**Looking for the biaxial strain in the (001) plane that gives Na2PtH4 (I4/mmm) the wanted minimum direct gap**

This search looks for the biaxial strain in the (001) plane that brings the minimum direct gap of Na2PtH4 (I4/mmm) to 2.561 eV (tolerance 0.008 eV). Calculations use r2SCAN in VASP. The available settings are limited to -1, 0, +1 and +2 %, and the answer must be sought among these.

Run 1 at -1 % gives 2.537 eV. Since the first run already used an extreme setting and its value was too low, the search can only move one way. 0 % is next and gives 2.577 eV. So the available settings skip over the target: -1 % and 0 % are adjacent, their results straddle 2.561 eV, and both are outside the tolerance. Closest is 0 % at 2.577 eV. Linear interpolation between them suggests about -0.4 %.